Take 13 films that contain selenium. We're looking for an electron affinity of 4.5 eV, to within 0.1 eV. We compute one candidate at a time, with PBE in VASP. Structures first, then these numbers. The structures were relaxed with PBEsol. First, the band gap of each candidate. These come from earlier calculations.

```
candidate           crystal structure                    film  band gap (eV)
CdSe(10-10)                  wurtzite                  14.9 Å            1.1
ZnSe(10-10)                  wurtzite                  13.8 Å            1.7
Cd2TeSe(11-20)                    R3m                   6.7 Å            1.5
Zn2SeS(11-20)                     R3m                   7.8 Å            2.2
Zn2Cd3Se2S3(11-20)                R3m                   8.1 Å            1.8
InCuSe2(110)                    I-42d                   8.2 Å            0.7
Zn2Cd2Te3Se(11-20)                  –  9 Å, Se at the surface            1.5
HgCdSe2(11-20)                   P3m1                   8.7 Å            1.1
Pb5TeSeS3(11-20)                  R3m                   4.3 Å            1.6
Ge3Sn2Te3Se2(010)                  Cm                   8.3 Å            0.5
Ge3Sn3Te3SeS2(010)                 Cm                   6.2 Å            0.5
RbBSe3(010)                    P2_1/c                   6.1 Å            1.9
Cd5TeSeS3(11-20)                  R3m                   6.4 Å            1.6
```

We look at earlier results for films that contain selenium. Those with a larger band gap mostly show a smaller electron affinity. So we choose with that in mind.

For ZnSe(10-10), the electron affinity is 3.9 eV. That's our starting point. That's below the target. We go for a smaller band gap: CdSe(10-10), with 1.1 eV. Result: 4.5 eV. That matches 4.5 eV. This is the one. It took two runs.